Finding the share of Zr replaced by Hf that gives La4Zr3O12 (R-3) the wanted band gap

At what share of Zr replaced by Hf does La4Zr3O12 (R-3) reach a band gap of 4.27 eV, within 0.02 eV? To find out, I run calculations with PBEsol in CP2K. Runs are possible only at the following settings: 0, 33.3, 66.7 and 100 %.

Starting at 66.7 %, the calculation gives 4.10 eV. That is lower than wanted. A second run at 0 %, to find the direction, gives 3.96 eV. That moved away from the target. Going the other way, to 100 %, gives 4.27 eV. This lies within the tolerance of the target, so the search ends here.